To identify which of 11 crystals of space group P6/mmm reaches a density of 10.0 g/cm³, within 0.3 g/cm³, the candidates are calculated in turn with BLYP+D3(BJ) in VASP. Each candidate is listed below with its mean atomic mass, known in advance.

| candidate | mean atomic mass (u) |
|---|---|
| HfB2 | 67 |
| Cu2Te | 85 |
| YbSi2 | 76 |
| Mo | 96 |
| MgB2 | 15 |
| ZrB2 | 38 |
| Ti | 48 |
| YbRu3B2 | 83 |
| C | 12 |
| TiB2 | 23 |
| Ge | 73 |

Earlier results for crystals of space group P6/mmm indicate that a higher mean atomic mass mostly comes with a higher density, and the candidates are chosen with this in mind.

A density of 5.2 g/cm³ is obtained for the first candidate, Ti.

This is too low, so a crystal with a higher mean atomic mass is taken next: Mo, with 96 u. It gives 9.8 g/cm³.

The crystal sought is thus found after two runs.